Calculations with r2SCAN in the unnamed code, one candidate at a time, are used to find which of 11 crystals of two elements has a mean nearest-neighbour distance of 3.488 Å, within 0.030 Å. The table below lists the candidates with their mean atomic mass, which is already known.

| candidate | structure | mean atomic mass (u) |
|---|---|---|
| NbSn2 | Fddd | 110.11 |
| NbB | Cmcm | 51.86 |
| NbMo3 | Fm-3m | 95.19 |
| Ge5Sn3 | Pm | 89.91 |
| Nb3Ag | P2/m | 96.65 |
| Al3Pd5 | Cmmm | 76.63 |
| Ga13Ge2 | R-3m | 70.11 |
| V5In | Cmmm | 61.59 |
| LaPb3 | Cu3Au type | 190.13 |
| LaMg3 | Fm-3m | 52.96 |
| TiGe2 | P6_222 | 64.38 |

For crystals of two elements, earlier results suggest that the mean nearest-neighbour distance tends to be larger when the mean atomic mass is higher. We let this guide the search. Our first choice is Ge5Sn3, which gives 2.560 Å. We are below the target, so we move to NbSn2, with a higher mean atomic mass of 110.11 u. Its result is 2.893 Å. The value falls short, which points to a crystal with a higher mean atomic mass. For LaPb3 (mean atomic mass 190.13 u) the calculation yields 3.499 Å. The result fits the target of 3.488 Å, so this is the crystal we wanted. In all, the search took three runs.